Which biaxial strain in the (100) plane gives VWMo2S8 (Pmm2) a mean nearest-neighbour distance of 2.3727 Å, within 0.0008 Å? This is determined with PBE+D3(BJ) in GPAW 26.7.0. Calculations can be run at -2.25, -1.5, -0.75 and 0 % only.

The first run, at 0 %, gives 2.3776 Å.

So far the result is too high, and because stretching a crystal usually moves its atoms apart, the search moves to -0.75 %: 2.3728 Å. The result is within the tolerance, and the search stops.